At which shear strain between [100] and [010] does the mean nearest-neighbour distance of Fe3Ni3Pt2 (Pmmm) reach 2.589 Å, within 0.002 Å? Calculations with PET-OMat-S in UPET answer this. Runs could be performed at 0, +1.5, +3 and +4.5 % and at no other settings.

At 0 %, the first run yields 2.593 Å. With the first run placed at the extreme end of the range and its result too high, the search could only move in one direction. +3 % was therefore tried next, giving 2.570 Å. The target lies between the results at 0 % and +3 %, so the next run is at +1.5 %, between the two. It gives 2.589 Å. Since this is within the tolerance of the target value, the search was complete after three runs.